# A search among films that contain bismuth for a wanted value of ionisation energy

The aim was to find, among 9 films that contain bismuth, a crystal whose ionisation energy is 5.30 eV to within 0.03 eV. Each candidate was calculated separately using LDA in GPAW 26.7.0. Before these calculations, the structures were relaxed with a different method, PBEsol.

The table below gives the band gap of the candidates, taken from earlier calculations.

```
candidate          crystal structure                    film  band gap (eV)
Bi2Se3(100)                     Pnma                  11.7 Å            0.9
Li2NbBiO6(11-20)                 R-3                   5.2 Å            1.1
Bi2Sb2Te3Se3(010)               C2/m                   8.4 Å            0.6
LiBiTeSe(100)                 Pmn2_1                   6.7 Å            0.6
Bi4Te3S3(010)                     Cm                   8.4 Å            0.8
AgBiTeO(100)                  P4/nmm                   8.1 Å            0.2
AgBiO2(010)                     C2/m                   5.3 Å            1.3
Bi3SbTe4Se2(010)                  Cm                   8.6 Å            0.4
Ga2BiSb(110)                       –  9 Å, Sb at the surface            0.2
```

For films that contain bismuth, previous results indicate that the band gap and the ionisation energy tend to rise together: where the band gap is larger, the ionisation energy is mostly higher as well. This informs the order of candidates. For the first candidate, Bi3SbTe4Se2(010), the ionisation energy comes out as 4.70 eV. That is too low, so the next candidate should have a larger band gap: Bi2Sb2Te3Se3(010), at 0.6 eV. It gave 4.75 eV. Since the result is below the target, I chose a crystal with a larger band gap, namely Bi2Se3(100) (0.9 eV), which gave 5.48 eV. A linear estimate from the last two points places the target near a band gap of 0.8 eV. The closest remaining candidate is Bi4Te3S3(010), at 0.8 eV, which yielded 4.84 eV. After four runs, the search has not found a suitable crystal. The results and the guiding rule place the wanted band gap between 0.8 eV and 0.9 eV, yet no candidate left to try lies in that interval. The nearest value came from Bi2Se3(100), with 5.48 eV.